### Finding the pressure that gives AlPt (P2_13) a chosen elastic constant C11

We want to know at which pressure the elastic constant C11 of AlPt (P2_13) comes to 323 GPa, allowing a deviation of 3 GPa. Calculations with PET-OMAD-S in UPET give the answer. Calculations are available at 0, 2.5, 5 and 7.5 GPa and at no other settings.

At 0 GPa, the first run gives a value of 287 GPa. The first run used a setting at one end of the range, and its value came out too low. Only settings on one side remain, so the next run uses 2.5 GPa. It gives 305 GPa. If we draw a straight line through the last two results, it meets the target at roughly 5.0 GPa. We use the closest setting, 5 GPa, and obtain 324 GPa. This is within the tolerance, so the search ends after three runs.